# Share of Na replaced by Li as a route to a target transverse speed of sound in NaRhO2 (R-3m)

For NaRhO2 (R-3m), we seek the share of Na replaced by Li at which the transverse speed of sound comes to 3.406 km/s within 0.030 km/s, using PBEsol calculations in VASP. Calculations are available only at 0, 33.3, 66.7 and 100 %, so the answer must be chosen from these settings.

Starting at 66.7 % gives 3.093 km/s. The result lies below the target, but one run cannot tell which way the setting should move. A run at 0 % gives 3.388 km/s. This meets the target of 3.406 km/s within the tolerance, and no further runs are needed.